Which of the 10 crystals of space group Pmmm has a volume per atom of 15.5 Å³, within 1.0 Å³, is found by calculating candidates in turn with r2SCAN in GPAW.

For each candidate, the mean atomic mass is already available:

| candidate | mean atomic mass (u) |
|---|---|
| ZrTi2TaSi4 | 60.03 |
| Ta3As5 | 114.68 |
| CsSnI2Br | 117.06 |
| TiTaSiGe | 82.38 |
| ZrHf2TiO8 | 52.01 |
| CdSiB4 | 30.62 |
| CsGeI2Br | 107.85 |
| Ta3NbW4 | 171.39 |
| LiLaCdP2 | 64.04 |
| CsPbI2Br | 134.76 |

For crystals of space group Pmmm, earlier results indicate that the volume per atom is mostly larger where the mean atomic mass is higher. The choice of candidates follows this trend.

1. The first candidate is CsSnI2Br. Its volume per atom comes out at 44.3 Å³.
2. Too high, so a lower mean atomic mass is chosen: CdSiB4, at 30.62 u. Result: 10.1 Å³.
3. Linear estimate: mean atomic mass about 44.27 u. Nearest remaining candidate: ZrHf2TiO8, 52.01 u. Result: 12.1 Å³.
4. From the last two results, a straight line places the target near a mean atomic mass of 88.37 u. Nearest among those left: TiTaSiGe (82.38 u). Result: 15.7 Å³.

The tolerance is met, and the search ends with this crystal.